Using PBEsol in VASP, we searched for the share of In replaced by Ga at which the Young's modulus of InAs (zinc blende) equalled 106.65 GPa within 2.00 GPa. Only 0, 25, 50, 75 and 100 % were open to calculation, so the answer had to be chosen from among these values.

The search started with a run at 25 %, which gave 73.56 GPa.
Too low, but one run alone did not reveal which way to move. A run at 75 % followed and gave 91.13 GPa.
That step moved in the right direction but fell short, so we went on to 100 % and obtained 106.95 GPa.
The result was close enough to 106.65 GPa, within the tolerance, and the search stopped here.
Interpolated between the runs, the value of 106.65 GPa itself corresponded to about 99.5 %.